### A search through crystals of space group R3m that contain sulfur for a wanted elastic constant C33

In this section I try to find which of 9 crystals of space group R3m that contain sulfur has an elastic constant C33 of 147.67 GPa to within 5.00 GPa, calculating the elastic constant C33 of one candidate after another with r2SCAN in the unnamed code.

Earlier calculations provide the formation energy of all the candidates, and these values are collected in the following table.

```
candidate   formation energy (eV/atom)
ZnBe3Te2S2                      -0.714
ZnS                             -0.997
NbVCS                           -0.862
Cd3HgTe3S                       -0.498
Sn4Te3S5                        -0.332
MgGaInS4                        -0.956
Be3CdSeS3                       -0.939
ZnBe3SeS3                       -1.046
Sn4Se3S5                        -0.475
```

The choice of candidates was guided by earlier results for crystals of space group R3m that contain sulfur, which show that those with a higher formation energy mostly have a lower elastic constant C33.

The first calculation was done for Sn4Te3S5, and the result is 66.25 GPa.

Because the last result is too low, Cd3HgTe3S was taken next, as its formation energy of -0.498 eV/atom is lower, and the calculation gives 59.80 GPa.

The value for Cd3HgTe3S moved away from the target instead of toward it, so the formation energy is not the whole story, and further candidates were tried. Since the result is too low, I chose a crystal with a lower formation energy next, namely ZnBe3Te2S2 (-0.714 eV/atom), and it gives 149.92 GPa.

This meets the target of 147.67 GPa within the tolerance, so the search ends with this crystal after three runs.